To locate the biaxial strain in the (001) plane at which PbSeO3 (P2_1/m) attains a maximum zone-centre phonon frequency without LO shift of 722.5 cm⁻¹ within 0.5 cm⁻¹, we performed rVV10 calculations in the unnamed plane-wave code at several settings. Within the present set of calculations, the setting can take only the values -1.6, -0.8, 0, +0.8 and +1.6 %, and values in between are not accessible.

We begin at 0 %, where the calculation yields 724.6 cm⁻¹. Because the value is too high and the direction of the change is not yet known, a second calculation is carried out at -0.8 %, giving 727.4 cm⁻¹. From a straight line through the last two points, the target should lie at about +0.60 %. The closest setting that can be used is +0.8 %, which yields 722.4 cm⁻¹. The target of 722.5 cm⁻¹ is thus met within the tolerance, which concludes the search.